Question: which of 12 crystals that contain sulfur has a formation energy of -0.44 eV/atom, within 0.03 eV/atom? The formation energy is calculated one candidate at a time with r2SCAN+D3(BJ) in GPAW 26.7.0.

Earlier calculations give the volume per atom of each candidate:

| candidate | volume per atom (Å³) |
|---|---|
| WMoSeS3 (Cm) | 18.54 |
| TiWTe2S2 (P3m1) | 22.09 |
| Nb2W2Se7S (Pm) | 20.90 |
| CdHgSeS (P3m1) | 27.12 |
| ReWS4 (P2_1/m) | 18.22 |
| NbW3SeS7 (P3m1) | 18.52 |
| PtSnTe2S2 (P2/m) | 25.62 |
| BaAg2S2 (P-3m1) | 23.78 |
| SnSeS (P3m1) | 24.50 |
| TaNbS4 (P-6m2) | 19.54 |
| MoS2 (R3m) | 17.79 |
| Ta2WMoS8 (Pmm2) | 18.68 |

For crystals that contain sulfur, earlier results link volume per atom and formation energy: where the volume per atom is larger, the formation energy is mostly higher as well. This sets the order of the search.

First candidate: Nb2W2Se7S, formation energy -0.83 eV/atom.

Too low, so a crystal with a larger volume per atom is next: PtSnTe2S2 (volume per atom 25.62 Å³). It gives -0.43 eV/atom.

That is within the tolerance around the target of -0.44 eV/atom, so this crystal is the answer. The search took two runs.